### Matching a wanted maximum zone-centre phonon frequency without LO shift within a set of crystals of three elements

This brief records a search among 9 crystals of three elements for a maximum zone-centre phonon frequency without LO shift of 647.08 cm⁻¹ (tolerance 20.00 cm⁻¹). Each candidate is calculated in turn with UPET at the PET-OMat-S level.

The candidates and their mean atomic mass, which is already known, are given below.

```
candidate,mean atomic mass (u)
Nb2Ru9Mo (P4/mmm),99
In5SbAs4 (I-4m2),100
AlCu6Bi (Pmm2),77
Ti4SiGe (P-6m2),49
EuPbTe2 (R-3m),154
Zn2CdP2 (P-42m),61
TiVO4 (P-42_1m),27
MnPtSb (half-Heusler),124
NaZnGe (P4/nmm),54
```

In earlier results for crystals of three elements, the mean atomic mass and the maximum zone-centre phonon frequency without LO shift mostly move in opposite directions, so that a higher mean atomic mass tends to accompany a lower maximum zone-centre phonon frequency without LO shift. This informs the choice of candidate.

The first candidate is NaZnGe, with a maximum zone-centre phonon frequency without LO shift of 182.35 cm⁻¹.

The last value being too low, TiVO4 follows, with a lower mean atomic mass of 27 u. It returns 756.10 cm⁻¹.

The result is too high, so a crystal with a higher mean atomic mass is taken next: Ti4SiGe, with a mean atomic mass of 49 u. It gives 339.02 cm⁻¹.

For the target of 647.08 cm⁻¹, the mean atomic mass should lie between 27 u and 49 u, according to the results obtained and the rule applied throughout the search. No untried candidate falls within that window, and the search therefore ends here without a result. The closest value, 756.10 cm⁻¹, was found for TiVO4.